Let me now determine at which thickness of a film with (10-10) faces the mean nearest-neighbour distance of InP (wurtzite) equals 2.4921 Å to within 0.0020 Å. I calculate it with LDA, running the unnamed code. Keep in mind that the only settings I am able to compute are 3.6, 7.1, 10.7 and 14.2 Å.

Starting at 7.1 Å, I find 2.4716 Å.

Too low, then. I do not yet know which way to move, so I try 14.2 Å, which gives 2.4930 Å.

That is within the tolerance, so I stop here.